Calculations with GPAW 26.7.0, using PBEsol, are performed candidate by candidate in order to find which of 16 crystals that contain indium has a band gap of 3.77 eV, within 0.09 eV. Structural relaxation had been carried out in advance with LDA.

The candidates, together with their mean atomic mass, already known, are set out below.

```
candidate	structure	mean atomic mass (u)
CsIn4Se3	P4/mmm	104
InAuTe2	P-6m2	142
Y2Sc6AlInN10	P1	36
InIrBi	half-Heusler	172
AlIn2As2P	Cm	73
ScInO3	P3m1	42
AlGaIn4As6	P3m1	84
InCuTe2	I-42d	108
YScIn2N4	P2/m	52
YScInN3	Imm2	48
InBN2	P3m1	38
ScInSi2O7	C2	30
InCuPI	R3m	84
GaInAs2	P3m1	84
InAlN2	R3m	42
NbInPb2O6	P4/mmm	72
```

The choice is guided by earlier results for crystals that contain indium, in which the band gap is mostly smaller where the mean atomic mass is higher. First in line is NbInPb2O6, with a calculated band gap of 0.77 eV. Being too low, the result points towards a lower mean atomic mass. The choice falls on ScInSi2O7 (30 u), which gives 3.77 eV. This is the crystal that was sought, and the search ends after two runs.